## FeCoB (Fmmm): finding the share of B replaced by C for a given maximum atomic spin moment

Problem: at which share of B replaced by C does the maximum atomic spin moment of FeCoB (Fmmm) reach 2.085 μB, to within 0.007 μB? This is answered by calculations with PBE in GPAW. Restrict the search to 0, 8.33, 12.5 and 25 %, since these are the only settings at which runs can be carried out.

The first run, at 0 %, gives 1.936 μB. Since the first run was already at an end of the range and came out too low, all remaining settings lie on one side. 12.5 % is next and gives 2.000 μB. A straight line through the last two runs reaches the target at about 29.1 %. The nearest available setting is 25 %, which gives 2.082 μB. That is close enough to the target, so we stop here.